### Finding the pressure that gives ZnCu (CsCl type) a chosen mean nearest-neighbour distance

Using PET-OMAD-S in UPET, we look for the pressure that gives ZnCu (CsCl type) a mean nearest-neighbour distance of 2.4898 Å, within 0.0030 Å. Calculations are available only at the following settings: 0, 2.5, 5 and 10 GPa.

At 0 GPa, the starting point, the result is 2.5194 Å.

It helps here to recall that pressure usually brings the atoms closer together. The value obtained so far is too high, so the next run uses 5 GPa, on the side this indicates, and yields 2.4883 Å. This is close enough to the target, and no further run is needed.